The task is to find the pressure at which ZrHf2MoN4 (P4mm) has a volume per atom of 10.988 Å³, to within 0.010 Å³. Calculations with PBEsol, run in VASP 6.6.1, are used for this. The setting can take only the values 0, 2, 4 and 6 GPa, and each run uses one of these.

A first calculation at 0 GPa gives 11.108 Å³. The value so far is too high. Since pressure lowers the volume per atom, the next setting is 4 GPa, which gives 10.960 Å³. The target lies between the results at 0 GPa and 4 GPa, so the next run is at 2 GPa, between the two. It gives 11.033 Å³. No setting meets the target. The target of 10.988 Å³ lies between the results for 2 GPa and 4 GPa, which are neighbouring settings, but neither result is within the tolerance. The closest is 4 GPa, with 10.960 Å³. A straight line between the two results reaches 10.988 Å³ at about 3.2 GPa.